This study seeks the pressure that brings the lattice parameter a of AlCoO3 (R-3) to 4.7568 Å, within 0.0030 Å, by means of PET-MAD-S 1.6 calculations with UPET. In the present work, only the settings 0, 3, 6 and 9 GPa were accessible to calculation.

We begin at 0 GPa, which gives 4.7760 Å. The value obtained so far is too high. Since pressure usually shortens the lattice parameters, the next run used 6 GPa, which gave 4.7392 Å. From a linear estimate through the last two points, the target is expected near 3.1 GPa. We therefore run at 3 GPa, the closest available setting, and obtain 4.7571 Å. The result agrees with the target of 4.7568 Å within the tolerance, which concludes the search.